Protocol: selecting one of the crystals that contain silicon by its minimum direct gap

Aim: a crystal among 17 crystals that contain silicon with a minimum direct gap of 3.7 eV, within 0.2 eV. Method: HSE06 in Quantum ESPRESSO, one candidate at a time. All structures used here had first been relaxed with r2SCAN.

The candidates and their known mean atomic masses:

\begin{tabular}{lrr}
\hline
candidate & structure & mean atomic mass (u) \\
\hline
TiSi2O6 & C2 & 22 \\
Al2SiO5 & C2/c & 20 \\
Zr3Si3N8 & R3 & 34 \\
TiSi2C3 & P3m1 & 23 \\
ZrSi3C4 & Amm2 & 28 \\
HfSiO4 & F-43m & 45 \\
TiSi3C4 & P3m1 & 23 \\
TiSiO4 & Pmc2\_1 & 23 \\
Hf3Si3N8 & R3 & 52 \\
VIrSi & half-Heusler & 90 \\
TiSiO4 & Cmmm & 23 \\
TiSi3C4 & Amm2 & 23 \\
HfSi3C4 & Amm2 & 39 \\
La3SiI5 & P-1 & 120 \\
MgSiO3 & R3c & 20 \\
SiO2 & P6\_222 & 20 \\
ScNbSi2O8 & I-4m2 & 27 \\
\hline
\end{tabular}

For crystals that contain silicon, earlier results show the mean atomic mass and the minimum direct gap mostly moving in opposite directions: a higher mean atomic mass, a smaller minimum direct gap. I choose the candidates with this in mind.

1. My first calculation is for VIrSi. It gives 2.0 eV.
2. Since the result falls short of the target, I choose HfSiO4, with a lower mean atomic mass of 45 u. It yields 6.3 eV.
3. Since the result exceeds the target, I choose Hf3Si3N8, with a higher mean atomic mass of 52 u. It yields 3.7 eV.

This is the crystal sought. The search is complete.